**Finding the biaxial strain in the (0001) plane that gives SiGe9 (R3m) a chosen density**

For SiGe9 (R3m), we searched for the biaxial strain in the (0001) plane at which the density equals 5.19 g/cm³ to within 0.01 g/cm³, using Tersoff as implemented in LAMMPS. Only the settings -1.5, -1, -0.5 and 0 % are accessible in these calculations.

The first run, at 0 %, gives 5.07 g/cm³. Our value is too low. We know that stretching a crystal usually lowers its density, so the next setting to try is −0.5 %, and it yields 5.11 g/cm³.

Fitting a straight line to the last two points gives an estimate of about −1.50 %. The next run is at the nearest available setting, −1.5 %, and gives 5.19 g/cm³. With this, the target of 5.19 g/cm³ is met within the tolerance, and the search is finished after three runs.

The table below lists all runs described above, in the order in which they were carried out.

```
strain (%)  density (g/cm³)
0                      5.07
−0.5                   5.11
−1.5                   5.19
```